Finding the biaxial strain in the (0001) plane at which Ga2InBi3 (P3m1) reaches a target in-plane stress

The aim is the biaxial strain in the (0001) plane at which Ga2InBi3 (P3m1) has an in-plane stress of 1.11 GPa, to within 0.10 GPa. Calculations use PBE in GPAW 26.7.0. The available settings are -1.6, -0.8, +0.8 and +1.6 %. No other setting can be run.

First, -1.6 %: the run gives -1.14 GPa. It is known that more stretching needs more tensile stress. Because the current value is too low, the next run used -0.8 % and obtained -0.55 GPa.

A linear estimate puts the target at roughly +1.45 %, so the next run is at +1.6 %, the closest setting. It gives 1.04 GPa. Since the result is within the tolerance, the search ends.